Tuning the mean nearest-neighbour distance of Nb5P6 (P6_3/mcm) by biaxial strain in the (0001) plane

The aim is to find the biaxial strain in the (0001) plane at which Nb5P6 (P6_3/mcm) has a mean nearest-neighbour distance of 2.4729 Å, to within 0.0010 Å. Calculations were carried out with PBEsol in VASP. Calculations are available only at -1.5, -0.75, 0, +0.75 and +1.5 %.

The value obtained at -0.75 %, the starting point, is 2.4787 Å. The result up to this point is too high. Given that stretching a crystal usually moves its atoms apart, the setting -1.5 % is taken next, and it gives 2.4732 Å. As this lies within the tolerance around the target value, 2.4729 Å, the search stops here after two runs.